For MgZnO2 (R-3m), the biaxial strain in the (0001) plane is sought at which the volume per atom comes to 9.68 Å³, with a tolerance of 0.02 Å³. Each run uses revPBE+D3(BJ) as implemented in VASP 6.6.1. The available runs are restricted to the settings -1, 0, +1 and +2 %.

A first calculation at 0 % gives 9.56 Å³. It is known that stretching a crystal usually gives it more volume. With the present value too low, the appropriate next setting is +2 %, and it gives 9.82 Å³. A linear estimate from the last two runs places the target near +0.9 %. The closest setting available, +1 %, yields 9.69 Å³. This lies within the tolerance, and the search is complete after three runs.